**Progress on screening crystals that contain calcium by band gap**

Among 8 crystals that contain calcium, we are looking for a band gap of 1.132 eV, within 0.050 eV, calculating one candidate after another with PBE+SOC in SIESTA. The table below collects the volume per atom of each candidate, taken from earlier calculations.

```
candidate                  volume per atom (Å³)
CaMgAsCl (Pmm2)                           24.75
CaSe (rock salt)                          26.56
CaZnAsI (Pmm2)                            36.05
CsCaF3 (cubic perovskite)                 18.77
CaS (rock salt)                           23.37
CaCdAsI (Pmm2)                            39.57
CaTe (rock salt)                          32.89
CaHgAsI (Pmm2)                            39.99
```

We lean on earlier results for crystals that contain calcium, in which a larger volume per atom mostly goes together with a smaller band gap.

The first candidate is CaTe, and it gives 1.496 eV. That is too high, so we moved to a crystal with a larger volume per atom: CaZnAsI, at 36.05 Å³. It gives 1.114 eV. With that, we have found the crystal we wanted, and no further candidates need checking.